# ZnAl2GeC (P3m1): finding the pressure that gives a chosen density of states near the Fermi level

Using rSCAN in VASP 6.6.1, I searched for the pressure that brings the density of states near the Fermi level of ZnAl2GeC (P3m1) to 0.354 states/eV per atom, within 0.004 states/eV per atom. The geometries were relaxed with PBE in a separate step before I ran these calculations. Runs can be done at 0, 4, 8 and 16 GPa and at no other setting.

I began with a run at 0 GPa and got 0.388 states/eV per atom. My first run used a setting at one end of the available range, and its value was already too high. That left only the settings on one side, so I ran 8 GPa next, which gave 0.356 states/eV per atom. Since this lies within the tolerance, no further runs were needed. The search took two runs in total.